The question is which shear strain between [010] and [001] brings the band gap of Al4SbP3 (Cm) to 0.569 eV within 0.005 eV. It is answered by runs with WC in GPAW 26.7.0. The crystal structures used here were relaxed beforehand with r2SCAN. Results can be obtained at 0, +1.2, +2.4 and +3.6 % only.

The first run, at +1.2 %, gives 0.606 eV.

This is above the target. To learn which way to go, a second run is made at +2.4 %. It gives 0.566 eV. This is within the tolerance of the target. The search ends with two runs in total.